Which of the crystals that contain manganese has the wanted formation energy

Among 13 crystals that contain manganese, one is wanted with a formation energy of 0.516 eV/atom, give or take 0.050 eV/atom. The formation energy comes from PBEsol calculations in VASP, run for one candidate at a time.

Below is the mean atomic mass of each candidate, known beforehand.

```
candidate                 mean atomic mass (u)
KMnF3 (cubic perovskite)                    30
MnGaFeBi (Pmn2_1)                           97
Mn2Ni3Pd2Pt (Pmm2)                          87
Mn4HgPb (P-6m2)                            105
MnRh (CsCl type)                            79
MnPd2As (Heusler)                           86
MnAlSi (P4/nmm)                             37
Mn5Co4Pd (P4/m)                             62
MnZnSe2 (P-3m1)                             70
Li2MnN2 (P-3m1)                             19
Mn2CoNiP2 (Pmn2_1)                          48
MnCrN2F2 (Cmm2)                             29
MnFe2Ni12Pd (R-3m)                          61
```

Earlier results for crystals that contain manganese show that those with a higher mean atomic mass mostly have a higher formation energy, which helps guide the choice.

First up is MnGaFeBi, with a result of 0.175 eV/atom. To bring the value up, a crystal with a higher mean atomic mass is needed. Mn4HgPb, with a mean atomic mass of 105 u, gives 0.504 eV/atom. The result falls within the tolerance, so this crystal is the answer and no more candidates need checking.